**Finding the isotropic strain that gives Ag (fcc) a wanted pressure**

The task: find the isotropic strain at which Ag (fcc) has a pressure of -6.3 GPa, to within 0.2 GPa. Each run is an r2SCAN calculation in the unnamed code. Only the settings -0.58, -0.55, +0.23, +2.32 and +2.64 % are available for runs.

Start with +2.32 %: the result is -5.8 GPa.

Because compressing the lattice raises the pressure, a value that is too high points to +2.64 %. That run gives -6.4 GPa. That is close enough to -6.3 GPa, so we stop.